At which strain along [11-20] under uniaxial stress does Li2NbSbO6 (R-3) have a density of 5.089 g/cm³? A deviation of up to 0.006 g/cm³ is accepted. The search uses PBEsol calculations run in the unnamed code. No runs can be made at settings other than -2, -1, 0, +1 and +2 %.

Run 1: +2 %. Result: 5.074 g/cm³. The last result was too low. It follows from physics that stretching a crystal usually lowers its density. The search accordingly proceeds to 0 %. The run gives 5.130 g/cm³. Drawing a straight line through the last two runs puts the target at about +1.5 %. The run is made at +1 %, as close as possible. It gives 5.102 g/cm³. Between +1 % and +2 % there is no further setting. Their results enclose the target of 5.089 g/cm³. Each result is outside the tolerance. The nearest is +1 %. It gives 5.102 g/cm³. The target would be reached at about +1.5 % on a straight line.